# Search over pressure for a target lattice parameter c of Si3GeSnC3 (P3m1)

A search was made for the pressure that brought the lattice parameter c of Si3GeSnC3 (P3m1) to 11.2892 Å, within 0.0100 Å, using calculations with LDA in VASP 6.6.1. The calculations were restricted to 0, 3, 6, 9 and 12 GPa, and no other settings were available.

At 0 GPa, the initial calculation yielded 11.3995 Å. The current value was too high, and because pressure usually shortens the lattice parameters, the search turned to the side this implied. At 3 GPa the result was 11.3417 Å. Drawing a straight line through the two most recent results gave an estimate of about 5.7 GPa. At 6 GPa, the nearest setting available, the value was 11.2844 Å. The value was within the tolerance, so the search concluded after three runs.